Using LDA in SIESTA, candidates among 12 crystals that contain gallium are calculated one by one until one has a density within 0.05 g/cm³ of 4.95 g/cm³.

Known in advance is the mean atomic mass of every candidate:

```
candidate    structure  mean atomic mass (u)
GaHF2           P4/mmm                    27
Ga2Au2TeS3          C2                    95
Ga4Se3S           P3m1                    68
Ga2InSb3          P3m1                   103
Ga5As3P2           R3m                    64
GaInSb2             Pm                   107
Ga2In2Sb3As       Pmm2                   101
YAl2GaN4            Cm                    34
Ga5Sb2As2P         R3m                    77
Ga3InTe4          P3m1                   104
Al3GaIn2As6         Cm                    69
Ga3In3Se4S2         Cm                    78
```

Since earlier results for crystals that contain gallium mostly pair a higher mean atomic mass with a higher density, this trend directs the search.

Candidate one, Ga3InTe4, has a density of 5.69 g/cm³. Above the target: a lower mean atomic mass is needed, and Ga3In3Se4S2, at 78 u, gives 5.21 g/cm³. A straight line through the last two results puts the target at a mean atomic mass of about 64 u. Of the crystals left, Ga5As3P2 comes nearest (64 u) and gives 4.93 g/cm³. Here the crystal meets the target of 4.95 g/cm³, and no further candidates need checking.